### The minimum direct gap of crystals of space group R-3m and the search for a wanted value

Which of 12 crystals of space group R-3m has a minimum direct gap of 1.161 eV, within 0.080 eV? To answer this, revPBE calculations are run in GPAW 26.7.0 on one candidate after another. The crystal structures used here had been relaxed beforehand with PBEsol.

The known values of the mean atomic mass for the candidates are collected in the following table.

| candidate | mean atomic mass (u) |
|---|---|
| InAgO2 | 64 |
| ScTlSe2 | 102 |
| GaInN2 | 53 |
| B6O | 12 |
| GaAlN2 | 31 |
| CaCN2 | 20 |
| HgPbS2 | 118 |
| B6P | 14 |
| InAlN2 | 42 |
| CuScO2 | 35 |
| RbYS2 | 60 |
| CdPbS2 | 96 |

Earlier results for crystals of space group R-3m indicate that a higher mean atomic mass mostly goes together with a smaller minimum direct gap. The choice of candidates was based on this.

Starting with GaAlN2, the calculated minimum direct gap is 2.982 eV.

The value exceeds the target, and the search therefore moves to a higher mean atomic mass. For ScTlSe2, with a mean atomic mass of 102 u, the result is 0.996 eV.

The last two results define a straight line that reaches the target at a mean atomic mass of about 96 u. Of the candidates not yet calculated, CdPbS2 (96 u) is closest, and its result is 1.194 eV.

This crystal is therefore the one that was sought, found after three runs.